At which biaxial strain in the (0001) plane does the volume per atom of Ga2TeSe (P6_3mc) come to 27.29 Å³, within 0.10 Å³? This is answered with calculations in VASP 6.6.1, using PBE+D3(BJ). We can run calculations at the following settings only: -3, -1.5, 0, +1.5 and +3 %.

A first calculation at +1.5 % yields 27.80 Å³. At this point the value is too high. The relevant fact is that stretching a crystal usually gives it more volume. This points to 0 % as the next setting. The run gives 27.25 Å³. The result lies within the tolerance. The search took two runs in total.